### A target elastic constant C12 among crystals of two elements

Task: find, among 11 crystals of two elements, a crystal whose elastic constant C12 is 34.7 GPa (tolerance 5.0 GPa). Method: MACE-MPA-0, program: MACE 0.3.16, one candidate per run.

For each candidate, the volume per atom is already available from previous calculations:

| candidate | structure | volume per atom (Å³) |
|---|---|---|
| TaIr3 | Cu3Au type | 15.1 |
| CsH | rock salt | 32.0 |
| WB2 | P6_3/mmc | 9.3 |
| FeCu7 | Fm-3m | 12.1 |
| HfZn3 | I4/mmm | 16.5 |
| CuAu | P4/mmm | 15.1 |
| Ti2Pt | antifluorite | 19.0 |
| BaPb5 | P6/mmm | 33.9 |
| AgPb3 | Cu3Au type | 28.3 |
| VGa2 | P6_222 | 15.0 |
| AgPb | CsCl type | 24.8 |

In earlier results for crystals of two elements, the volume per atom and the elastic constant C12 mostly move in opposite directions: a larger volume per atom, a lower elastic constant C12. This trend guides the search among the candidates.

We start with AgPb. The result is 44.0 GPa. Too high, so a larger volume per atom is chosen: AgPb3, at 28.3 Å³. Result: 37.5 GPa. This crystal meets the target 34.7 GPa within the tolerance, so it is the one sought. The search ends after two runs.